The aim is to find the strain along [100] under uniaxial stress at which Al3Co (P4/mmm) has a mean nearest-neighbour distance of 2.5583 Å, to within 0.0006 Å. Each run uses RPBE in GPAW. The accessible settings are limited to -1.2, 0, +1.2 and +2.4 %.

Starting at 0 %, the calculation returns 2.5692 Å.

The current result is too high, and stretching a crystal usually moves its atoms apart. This points to -1.2 % as the next setting. The run there gives 2.5587 Å.

The target was 2.5583 Å. This result is within the tolerance, so no further run is needed.